To find which of 14 crystals of space group P3m1 that contain sulfur has a band gap of 2.968 eV within 0.100 eV, candidates are calculated singly with HSEsol in VASP 6.6.1. Geometries were taken from a prior relaxation with PBEsol.

For each candidate, the mean atomic mass is known in advance:

```
candidate  mean atomic mass (u)
Zn3CdSeS3                    60
Mg6Se5S                      48
ZnHgS2                       83
CdHgSeS                     106
MgZn3S4                      44
Cd6Se5S                      92
MgZnS2                       38
CdHgTeS                     118
AuBiS2                      118
CaZn3SeS3                    51
CdPb2SeS2                   112
ZnPbSeS                      96
Hg2SeS                      128
Cd6TeSeS4                    84
```

Earlier data on crystals of space group P3m1 that contain sulfur show that the band gap is mostly smaller where the mean atomic mass is higher. This holds for crystals of space group P3m1 that contain sulfur and directs the search.

Mg6Se5S comes first and gives a band gap of 3.623 eV. Since the value is above the target, Zn3CdSeS3 is chosen for its higher mean atomic mass of 60 u. Its result is 2.534 eV. A straight line through the last two points suggests a mean atomic mass of about 55 u, so CaZn3SeS3, with 51 u, is next. It gives 2.741 eV. The results so far and the rule guiding the search place the wanted crystal at a mean atomic mass between 48 u and 51 u. No untried candidate falls in this range. The closest result was that of CaZn3SeS3, at 2.741 eV.